This part asks at which share of Pt replaced by Cu the heat capacity at 300 K of Pt (fcc) comes to 24.90 J/(K·mol of atoms), with a tolerance of 0.04 J/(K·mol of atoms). To answer this, calculations were run with PBEsol in VASP. No settings other than 0, 25, 50, 75 and 100 % can be used in the calculations.

The search starts at 75 %, where the result is 24.41 J/(K·mol of atoms). This is lower than the target. To see which direction helps, a second run is made at 100 %, with a result of 24.24 J/(K·mol of atoms).

A straight line through the last two runs reaches the target at about 3 %. The nearest setting available is 0 %, which gives 25.78 J/(K·mol of atoms). Drawing a straight line through the last two results puts the target at about 57 %. The closest available setting is 50 %, and there the value is 24.91 J/(K·mol of atoms). This is within the tolerance of the target, so the search ends here.